The aim is to find the biaxial strain in the (100) plane at which TaNbCN (P4/mmm) has an in-plane stress of 6.7 GPa, within 1.0 GPa. The runs use r2SCAN in VASP 6.6.1. The possible settings are -2.4, -1.2, +1.2 and +2.4 %. Values between them were not calculated.

The first run is made at -2.4 %. The result is -15.5 GPa. The result so far was too low. Since more stretching needs more tensile stress, the next run used -1.2 %. It gave -7.6 GPa. By a linear estimate, the target lies at about +1.0 %. The run is made at +1.2 %, the nearest possible setting. It yields 7.2 GPa. This is close enough to the target. The search took three runs in all.

All runs are given in the following table. They appear in the order in which they were made.

```
strain (%)	in-plane stress (GPa)
-2.4	-15.5
-1.2	-7.6
1.2	7.2
```